Search over number of layers for a specified band gap of WS2 (R3m)

The aim is to find the number of layers that brings the band gap of WS2 (R3m) to 1.1 eV, within a tolerance of 0.1 eV. The calculations are carried out with PBE+D3(BJ) in GPAW. The accessible settings are limited to 1, 2, 3 and 5 layers, and the answer is therefore confined to these values.

The first run, at 1 layer, gave 1.9 eV. Because the first run was made at the extreme setting and its result was too high, the search can proceed in one direction only. The run at 2 layers followed and gave 1.4 eV. The target was approached but not reached. The next run was therefore made further along, at 3 layers, and it gave 1.1 eV. The target is thus met within the tolerance, and the search concludes.